We vary the pressure for ZrZn2 (cubic Laves). The goal is a volume per atom of 15.516 Å³, within 0.040 Å³. The calculations use PBEsol in VASP. Only a fixed set of settings is available. These are 0, 2.5, 5 and 7.5 GPa.

We start at 0 GPa. The result is 16.117 Å³.
So far the result is too high. Since pressure lowers the volume per atom, we move to 2.5 GPa. The result is 15.794 Å³.
A linear estimate from the last two runs points to about 4.7 GPa. We take the nearest setting, 5 GPa. The result is 15.498 Å³.
The result agrees with 15.516 Å³ within the tolerance. The search ends after three runs.